Among 12 films with (010) faces, I want one whose density of states near the Fermi level is 1.08 states/eV per atom, within 0.03 states/eV per atom. I run PBE in CP2K, one candidate after another. I start from the mean nearest-neighbour distances calculated earlier for each candidate.

```
candidate     crystal structure                    film  mean nearest-neighbour distance (Å)
TiGe2(010)                 Fddd                   8.7 Å                                 2.62
Pd2Ir(010)                 Cmmm                   5.8 Å                                 2.72
CoNiSi2(010)             Pmc2_1                  11.5 Å                                 2.26
YNi(010)                   Pnma                  10.3 Å                                 2.60
PtGe2(010)                 Pnnm                  15.5 Å                                 2.52
PdSe2(010)                 Pa-3                   9.4 Å                                 2.49
TaWN2(010)               Pmc2_1                  11.7 Å                                 2.16
TaWSi4(010)                Cmmm                   4.0 Å                                 2.54
PdPtSi2(010)             Pmn2_1                   5.6 Å                                 2.43
NbWO4(010)                    –  11 Å, O at the surface                                 1.97
TaW(010)                   Cmmm                   4.6 Å                                 2.67
Ta3B4(010)                 Immm                   8.2 Å                                 2.03
```

Among films with (010) faces, a larger mean nearest-neighbour distance has mostly gone with a higher density of states near the Fermi level in earlier results. This guides my choice.

The first calculation, for TaWN2(010), gives 0.36 states/eV per atom. That is below the target. Next is TaWSi4(010), with a larger mean nearest-neighbour distance of 2.54 Å. Result: 1.07 states/eV per atom. So this is the one, and I stop here.